### The biaxial strain in the (001) plane required for a prescribed volume per atom in K2SeBr6 (Fm-3m)

This search targets a volume per atom of 31.20 Å³ (within 0.03 Å³) for K2SeBr6 (Fm-3m) by varying the biaxial strain in the (001) plane. All runs use PBEsol in VASP 6.6.1. The settings available to me were 0, +0.75, +1.5 and +2.25 %, and I have no results in between.

My first run, at 0 %, gives 30.80 Å³. At this point my result was too low. It is known that stretching a crystal usually gives it more volume, so the next setting I chose was +0.75 %, and it yielded 31.01 Å³. From a linear estimate based on the last two runs, I expect the target near +1.43 %. I run the closest available setting, +1.5 %, and obtain 31.20 Å³. The result agrees with 31.20 Å³ within the tolerance, which concluded the search. In total I made three runs.